Calculations with G0W0@PBE in VASP 6.6.1 are used, one candidate at a time, to find which of 9 crystals of space group P-31m has a band gap of 8.91 eV to within 0.30 eV. Structural relaxation had already been done with PBE, and the calculations use those structures. Already known for all candidates, the mean atomic mass is collected in the table below.

```
candidate  mean atomic mass (u)
Li2SnF6                      27
SrAs2O6                      37
BaSb2O6                      53
HgAs2O6                      50
CaAs2O6                      32
PbAs2O6                      50
Li2ZrF6                      24
Li2HfF6                      34
PbSb2O6                      61
```

As earlier results for crystals of space group P-31m show, those with a higher mean atomic mass tend to have a smaller band gap, which serves as a guide in choosing candidates.

Starting with PbSb2O6, the calculation gives 3.54 eV.

To bring the value up, the next candidate is SrAs2O6, whose mean atomic mass is lower at 37 u. The result is 5.43 eV.

The result is too low, so the next candidate should have a lower mean atomic mass: Li2ZrF6, at 24 u, which gives 10.87 eV.

According to a linear estimate from the last two results, the target lies at a mean atomic mass of about 29 u. Among those left, Li2SnF6 is nearest (27 u) and gives 8.85 eV.

With this result inside the tolerance, the search among crystals ends after four runs.